**Picking one of the crystals that contain chlorine by its longitudinal speed of sound**

We have 10 crystals that contain chlorine. We want one with a longitudinal speed of sound of 3.8 km/s, give or take 0.1 km/s. Each candidate is calculated separately with PET-MAD-S 1.6 in UPET 0.3.1.

Each candidate comes with a known mean atomic mass. The table shows these values.

| candidate | mean atomic mass (u) |
|---|---|
| RbHgCl3 (cubic perovskite) | 78.48 |
| Ca2Cl3F (Pmn2_1) | 34.25 |
| CsTlCl2 (P-3m1) | 102.05 |
| LiAgCl2 (R-3m) | 46.43 |
| Ca2BiCl (P3m1) | 81.15 |
| Sr2Pb2Bi2AsCl3 (Cm) | 118.89 |
| K6CdCl8 (Fm-3m) | 42.04 |
| Na3Li3Br2Cl4 (C2/m) | 32.62 |
| CsRbPdCl6 (F-43m) | 59.72 |
| Na2Zr3Cl8 (R3m) | 46.40 |

Among crystals that contain chlorine, earlier results link the two properties. A higher mean atomic mass mostly comes with a lower longitudinal speed of sound. That guides the next choice.

Take CsTlCl2 first. It gives 2.4 km/s. We fell short. So we pick LiAgCl2, which has a lower mean atomic mass of 46.43 u. The result is 3.8 km/s. That is close enough to the target. This crystal is the one, and it took two runs to find.